### Which biaxial strain in the (001) plane gives NbWSi4 (C2/m) the wanted density

Here I determine the biaxial strain in the (001) plane at which NbWSi4 (C2/m) reaches a density of 7.74 g/cm³, within 0.02 g/cm³, by calculation with PBEsol in VASP 6.6.1. I can only carry out calculations at -3, -2, -1 and 0 % and at no other setting.

My first calculation is at -3 %, and the result is 8.06 g/cm³.

So far the value is too high. From physics, stretching a crystal usually lowers its density. I therefore continue with -1 %, and the result is 7.85 g/cm³.

From the last two points, a straight line gives roughly 0.0 %. The closest setting I can use is 0 %, and it gives 7.75 g/cm³.

With this I have met the target of 7.74 g/cm³ after three runs.